For BaLaCo2O6 (P4/mmm), the biaxial strain in the (001) plane yielding a strain normal to the plane of 2.80 % to within 0.20 % is sought. PBEsol calculations with VASP are used for this purpose. The search was confined to the discrete settings -2, -1, +1 and +2 %.

The search is started at +2 %, where -1.79 % is obtained. Because a crystal that is stretched in a plane usually gets thinner across it and the current value was too low, +1 % was chosen for the next run, giving -0.96 %. Proceeding further in the same direction, a calculation at -2 % is performed and gives 2.69 %. This result is within the tolerance, so the search was concluded.